At which biaxial strain in the (001) plane does the volume per atom of Rh (fcc) come to 13.808 Å³, within 0.030 Å³? I used PET-OMat-S calculations in UPET to find out. Calculations are possible at -1.6, -0.8, 0, +0.8 and +1.6 % only, and at no other setting.

At 0 %, the first run gives 14.041 Å³. So far the value is too high. Since stretching a crystal usually gives it more volume, I moved to −1.6 %, which gives 13.788 Å³.

With this result the search is finished, after two runs in total. From an interpolation between the runs, I estimate that exactly 13.808 Å³ is reached near −1.474 %.